In this example we wanted to know at which strain along [010] under uniaxial stress the uniaxial stress of GaIn2P3 (Imm2) reached -1.457 GPa, within 0.100 GPa. We answered this with PET-OMAD-S calculations in UPET. We restricted ourselves to -1.6, -0.8, +0.8 and +1.6 %, because no calculations could be carried out at any other setting.

As a starting point we chose -0.8 %. The result was -0.737 GPa. We were too high at this stage. Since more stretching needs more tensile stress, we moved to -1.6 %, on the side that should correct this. That run gave -1.498 GPa. Since this was close enough to the target of -1.457 GPa, no further runs were needed.